## ScAuGe (P6_3mc): setting the density with the biaxial strain in the (0001) plane

At what biaxial strain in the (0001) plane does the density of ScAuGe (P6_3mc) come to 9.91 g/cm³, within 0.02 g/cm³? Calculations with AM05 in VASP 6.6.1 answer this. The available settings are limited to -4.5, -3, -1.5 and 0 %.

Our first try is at 0 %, which gives 9.58 g/cm³.

Our current value is too low, and stretching a crystal usually lowers its density. The search therefore moves to -3 %, which gives 9.91 g/cm³. The result falls within the tolerance, so the search is finished after two runs.